# Finding the pressure that gives C (diamond) a set lattice parameter a

The question is which pressure brings the lattice parameter a of C (diamond) to 3.5382 Å, within 0.0010 Å. Each run uses GFN1-xTB in tblite 0.8.0. Available settings for runs: 0, 3, 6, 9 and 12 GPa, and none in between.

Starting at 0 GPa gives 3.5445 Å.

The value so far is too high. Since pressure usually shortens the lattice parameters, the next run uses 3 GPa, which gives 3.5379 Å. This is within tolerance of the target, 3.5382 Å, and the search ends after two runs.